# Choosing the biaxial strain in the (11-20) plane that gives Zr2Nb2MoC5 (R-3m) a target density

In this exercise we ask at which biaxial strain in the (11-20) plane the density of Zr2Nb2MoC5 (R-3m) reaches 7.271 g/cm³, within 0.020 g/cm³. We answer it with PBE calculations in VASP 6.6.1. The available settings are limited to -1.5, 0, +1.5 and +3 %.

As a starting point we take 0 %, which gives 7.411 g/cm³. With the result too high, we use a piece of physics: stretching a crystal usually lowers its density. That puts the next setting at +3 %, and the calculation gives 7.110 g/cm³. A straight line through the last two runs reaches the target at about +1.4 %. The nearest available setting is +1.5 %, and it gives 7.260 g/cm³. This is within the tolerance, so the search ends here.